A survey of crystals of the CsCl type for a prescribed density

The search covers 11 crystals of the CsCl type, of which one with a density of 5.3 g/cm³, to within 0.3 g/cm³, is required. Each candidate is calculated individually with PBE in VASP. Known values of the mean atomic mass for all candidates are collected in the table below.

| candidate | mean atomic mass (u) |
|---|---|
| HfH | 89.7 |
| LaBe | 74.0 |
| CdI | 119.7 |
| CaC | 26.0 |
| SmO | 83.2 |
| CsCl | 84.2 |
| InAs | 94.9 |
| LaS | 85.5 |
| GaCd | 91.1 |
| KZn | 52.2 |
| LaHg | 169.8 |

Among crystals of the CsCl type, a higher mean atomic mass has in earlier results mostly gone together with a higher density. The search draws on this tendency. The first calculation, for KZn, gives a density of 2.3 g/cm³. The result lies below the target. A candidate with a higher mean atomic mass is therefore selected, namely HfH, at 89.7 u, and its calculation yields 12.0 g/cm³. On a linear estimate, the target should be met at a mean atomic mass near 63.8 u. LaBe, with a mean atomic mass of 74.0 u, is the nearest of the remaining crystals and gives 5.3 g/cm³. LaBe meets the target with 5.3 g/cm³.